Selection of crystals of space group F222 that contain germanium by maximum zone-centre phonon frequency without LO shift

Which of 12 crystals of space group F222 that contain germanium has a maximum zone-centre phonon frequency without LO shift of 329.95 cm⁻¹, within 4.00 cm⁻¹? The maximum zone-centre phonon frequency without LO shift is calculated for one candidate at a time with PET-MAD-S 1.6 in UPET.

The table lists the mean nearest-neighbour distance of each candidate as obtained in earlier calculations.

| candidate | mean nearest-neighbour distance (Å) |
|---|---|
| ZrTiSi2Ge2 | 2.635 |
| ZrNbGe4 | 2.682 |
| TiNbSi2Ge2 | 2.580 |
| HfNbGe4 | 2.673 |
| TiNbGe4 | 2.628 |
| HfTiSi2Ge2 | 2.626 |
| TiVGe4 | 2.585 |
| TiWSi2Ge2 | 2.555 |
| TiVSi2Ge2 | 2.538 |
| TaNbGe4 | 2.638 |
| TiMoSi2Ge2 | 2.556 |
| TiTaSi2Ge2 | 2.570 |

For crystals of space group F222 that contain germanium, earlier results indicate that the maximum zone-centre phonon frequency without LO shift mostly falls as the mean nearest-neighbour distance rises: a larger mean nearest-neighbour distance usually means a lower maximum zone-centre phonon frequency without LO shift. This informs the selection.

1. TiMoSi2Ge2 is taken first and gives 362.59 cm⁻¹.
2. To lower the result, TiVGe4, with a larger mean nearest-neighbour distance of 2.585 Å, is calculated next: 329.92 cm⁻¹.

At 329.92 cm⁻¹, TiVGe4 meets the target of 329.95 cm⁻¹ in two runs.